Which of 11 crystals of space group Pm-3m has a Young's modulus of 112 GPa, within 3 GPa? I worked through them one at a time with PBE+D3(BJ) calculations in CP2K. I collected the mean nearest-neighbour distance of the candidates from earlier calculations in this table:

\begin{tabular}{lr}
\hline
candidate & mean nearest-neighbour distance (Å) \\
\hline
KLi3I4 & 3.15 \\
Sr3BiN & 2.83 \\
Sn4As3P & 2.86 \\
Sr3BiP & 3.10 \\
Sr3PbO & 2.81 \\
Ca3PbO & 2.62 \\
Mg3ZnO4 & 2.13 \\
Sn4AsP3 & 2.81 \\
K3LiI4 & 3.41 \\
Sr3BiAs & 3.16 \\
Ba3PbO & 2.99 \\
\hline
\end{tabular}

In earlier results for crystals of space group Pm-3m, the ones with a larger mean nearest-neighbour distance mostly had a lower Young's modulus, which is what I used here.

For K3LiI4, my first candidate, the Young's modulus is 20 GPa.

The value is too low, so Ba3PbO is tried next for its smaller mean nearest-neighbour distance of 2.99 Å. It gives 65 GPa.

A linear estimate from the last two results gives a mean nearest-neighbour distance of roughly 2.55 Å, so I went with Ca3PbO (2.62 Å), the closest left, and got 111 GPa.

This crystal is the one I was searching for.